**Volume per atom of Mg (hcp) as a function of biaxial strain in the (0001) plane**

At which biaxial strain in the (0001) plane does the volume per atom of Mg (hcp) come to 21.81 Å³, within 0.07 Å³? Calculations with PBEsol in VASP are used to answer this. The available settings are limited to -2, -1, 0, +1 and +2 %.

The search begins at 0 %, which gives 22.48 Å³. So far the result is too high. It is known that stretching a crystal usually gives it more volume. This points to -1 % as the next setting, and it gives 22.15 Å³. Fitting a straight line to the last two results puts the target near -2.0 %. The run is made at -2 %, the nearest available setting, giving 21.84 Å³. With this result the target of 21.81 Å³ is met within the tolerance, after three runs in total.